## Matching a required mean nearest-neighbour distance within crystals that contain tin

Among 11 crystals that contain tin, a mean nearest-neighbour distance of 2.1597 Å, within 0.0080 Å, is sought. Each candidate is calculated in turn with PBEsol+U in VASP 6.6.1.

For all candidates the mean atomic mass is known and listed below.

```
candidate	mean atomic mass (u)
TiSnPb2O6 (Pm)	67.7
HfSnO4 (Cmmm)	60.2
Ba2TiSnO6 (Amm2)	53.7
SrSnO3 (I4/mcm)	50.9
VSnO4 (Cmmm)	38.9
TiSnPb2O6 (Fm-3m)	67.7
SnSiO4 (F-43m)	35.1
TiSnO4 (I-4m2)	38.4
TiSnPb2O6 (I4mm)	67.7
ScVSn2O6 (P4/mmm)	42.9
Cu2ZnSnSe4 (I-42m)	78.4
```

For crystals that contain tin, earlier results link a higher mean atomic mass to a larger mean nearest-neighbour distance in most cases. The choice follows this rule. Starting with TiSnO4 gives a mean nearest-neighbour distance of 1.9992 Å. The value lies below the target, so SrSnO3 is chosen for its higher mean atomic mass, 50.9 u. It yields 2.1635 Å. This meets the target within the tolerance, so the search ends here with this crystal.